# A target substitution energy among germanium-doped crystals that contain nitrogen

Among 12 germanium-doped crystals that contain nitrogen, we seek one with a substitution energy of 4.2 eV within 0.1 eV. The calculations use PET-MAD-S 1.6 as implemented in UPET 0.3.1, one candidate at a time.

Earlier calculations give the change in volume per atom of each candidate, as listed below.

| candidate | crystal structure | defect | change in volume (%) |
|---|---|---|---|
| AlBN2 | P3m1 | Ge-doped, −1% biaxial strain in the (0001) plane, cell of 36 atoms | 1.28 |
| Ti2CN | P4/mmm | Ge-doped, cell of 32 atoms | 3.77 |
| Al2Ga4As5N | Pm | Ge-doped, cell of 24 atoms | 0.38 |
| AlN | P6_3/mmc | Ge-doped, cell of 32 atoms | 1.05 |
| Al2GaN3 | P6_3mc | Ge-doped, cell of 48 atoms | −0.20 |
| ScGaIn4N6 | P3m1 | Ge-doped, cell of 36 atoms | −2.24 |
| YAl4GaN6 | Cm | Ge-doped, cell of 24 atoms | 0.54 |
| Ga3AsPN | P3m1 | Ge-doped, cell of 24 atoms | 1.03 |
| AlInSbN | R3m | Ge-doped, cell of 28 atoms | −2.31 |
| ScAl2InN4 | R3m | Ge-doped, cell of 32 atoms | −1.62 |
| CuPN2 | I-42d | Ge-doped, cell of 32 atoms | 5.96 |
| Al5Ga3N8 | Cm | Ge-doped, cell of 32 atoms | −0.30 |

Among germanium-doped crystals that contain nitrogen, those with a larger change in volume per atom mostly have a higher substitution energy, according to earlier results. The search uses this trend.

We start with Ge-doped Ga3AsPN, which gives 1.9 eV. The result undershoots. A larger change in volume per atom should help, so we take Ge-doped CuPN2 (5.96 %). It returns 4.1 eV. This crystal is therefore the one sought, and the search ends.